This section searches 9 crystals of space group I4_1/a for a minimum optical phonon frequency of 87 cm⁻¹, with a tolerance of 5 cm⁻¹. The minimum optical phonon frequency is calculated for each candidate in turn, with r2SCAN in the unnamed plane-wave code.

The table below gives the mean atomic mass of every candidate, which is known in advance.

```
candidate	mean atomic mass (u)
MgMoO4	31
CaWO4	48
ScVO4	27
SrWO4	56
LaNbO4	49
MoPbO4	61
BaWO4	64
Li4HN	7
LaNbSe4	91
```

For crystals of space group I4_1/a, earlier results suggest that the minimum optical phonon frequency is mostly lower where the mean atomic mass is higher. The choice of candidates follows this trend.

1. First, SrWO4 is calculated. Its minimum optical phonon frequency is 75 cm⁻¹.
2. Since the value is too low, the search turns to a lower mean atomic mass, choosing LaNbO4 (49 u). It gives 88 cm⁻¹.

That matches the target of 87 cm⁻¹, and the search stops with this crystal.